At which pressure does the lattice parameter b of Ba4Ti3O10 (Cmce) come to 5.5824 Å, within 0.0070 Å? We answer this with calculations using PBEsol in Quantum ESPRESSO. Runs are possible only at 0, 3, 6 and 9 GPa, and the search therefore stays within this set.

We start at 0 GPa and obtain 5.6507 Å. The current value is too high. Since pressure usually shortens the lattice parameters, the search moves to 6 GPa, which gives 5.5686 Å. The runs at 0 GPa and 6 GPa enclose the target. We place the next run at 3 GPa and get 5.6043 Å. The search ends without a match. Settings 3 GPa and 6 GPa sit next to each other and their results enclose 5.5824 Å, yet both miss the tolerance. The nearer one is 6 GPa at 5.5686 Å. Interpolating linearly between them gives roughly 4.8 GPa.